The density of GdYN2 (P-6m2) was to be brought to 7.17 g/cm³, within 0.04 g/cm³, by choosing the pressure. Each run used PBEsol in VASP. Runs were possible only at 0, 5, 10 and 15 GPa.

The search started at 0 GPa, which gave 6.65 g/cm³. It is known that pressure raises the density. Because the current value was too low, 5 GPa was chosen next. It gave 6.88 g/cm³.

A straight line through the last two runs reached the target at about 11.3 GPa. The nearest available setting, 10 GPa, gave 7.10 g/cm³. Since the last step had not gone far enough, the search continued to 15 GPa, which gave 7.29 g/cm³. Results for the neighbouring settings 10 GPa and 15 GPa fell on either side of 7.17 g/cm³, both outside the tolerance, so no setting was found. Interpolating linearly gave about 11.8 GPa. The closest run was 10 GPa, with 7.10 g/cm³.